Target Debye temperature: a search among crystals of space group R3m

Which of these 13 crystals of space group R3m has a Debye temperature of 142 K, to within 10 K? We find out by calculating candidates one after another with PBEsol in the unnamed plane-wave code.

The table gives the mean atomic mass of each candidate, which is known in advance.

| candidate | mean atomic mass (u) |
|---|---|
| Al3In2As2P3 | 55.34 |
| GaCuTe2 | 97.12 |
| Sn4Te3Se | 117.08 |
| Ti2Pt2SiGe | 97.77 |
| Mg2Be2TeSe3 | 53.89 |
| Zn3Be2SeS4 | 42.14 |
| ZnAlSbTe | 85.43 |
| Al3InBAs5 | 58.12 |
| Zn2Cd2TeS3 | 72.42 |
| Ta2AlC | 100.22 |
| Hg5TeSeS3 | 130.57 |
| NaScNCl | 29.35 |
| ZnSnAsP | 72.50 |

Earlier results for crystals of space group R3m show that a higher mean atomic mass mostly goes with a lower Debye temperature. We use that to guide the choice.

The first candidate is Ti2Pt2SiGe, and its Debye temperature comes out at 348 K. Above target, so on to Hg5TeSeS3, where the mean atomic mass is higher (130.57 u). It gives 149 K. This is the crystal we were looking for, so the search stops after two runs.